The task: among 11 crystals of space group Fm-3m that contain oxygen, find one with a Young's modulus of 199 GPa, within 6 GPa. Each candidate is calculated in turn with MACE-MPA-0 in MACE.

Each candidate has a known formation energy. These values come from earlier calculations and are listed below.

```
candidate  formation energy (eV/atom)
Sr2TiReO6                      -2.738
LiPb2IO6                       -1.141
KYSn2O6                        -2.018
SrMgTi2O6                      -2.971
Ba2ZrPbO6                      -2.620
BaTi2SnO6                      -2.788
SrRu2PbO6                      -1.458
SrTi2PbO6                      -2.876
PaBa2YO6                       -3.487
Sr2RuSnO6                      -2.069
Ba2LiReO6                      -2.473
```

A rule from earlier results applies to crystals of space group Fm-3m that contain oxygen. Those with a higher formation energy mostly have a lower Young's modulus. So the formation energy guides the choice.

The search begins with Ba2ZrPbO6. It gives 171 GPa. Too low. We move to a lower formation energy and pick SrMgTi2O6 (-2.971 eV/atom). The result is 244 GPa. Next comes a linear estimate: a formation energy of about -2.755 eV/atom. That points to Sr2TiReO6, whose formation energy is -2.738 eV/atom. It gives 199 GPa. Close enough. This is the crystal with a result near 199 GPa, and no more candidates are needed.